Goal: find a crystal among 14 crystals of space group P-42m with a density of 3.19 g/cm³ ± 0.20 g/cm³. Each candidate gets its own LDA run in VASP 6.6.1.

Known mean atomic mass for all candidates:

```
candidate,mean atomic mass (u)
ZrHf2TiO8,52.01
Si6GeSn,44.98
Si14SnPb,44.94
ZrHf2TiS8,62.71
ZrHf3O8,62.89
ZrHf2TiSe8,93.99
Mg2ZnAs2P4,43.08
MgZn2As2P4,47.65
ZnCdHg2Te4,136.17
MgCd5As4,88.60
Al2GaInN4,36.82
Si14GePb,42.06
Ca4SiI2Br2,66.89
SiGeSn2Te8,113.24
```

The choice leans on earlier results for crystals of space group P-42m, where a higher mean atomic mass has mostly meant a higher density.

First candidate: ZnCdHg2Te4. Its density comes out at 7.12 g/cm³. Too high. Going to a lower mean atomic mass, I picked MgCd5As4 (88.60 u), which gives 6.05 g/cm³. The result is above the target, so the next candidate should have a lower mean atomic mass. MgZn2As2P4 has 47.65 u and comes out at 3.89 g/cm³. That's too high, so next is a crystal with a lower mean atomic mass: Si14GePb, at 42.06 u. It gives 3.35 g/cm³. This crystal fits the target of 3.19 g/cm³. The search ends here.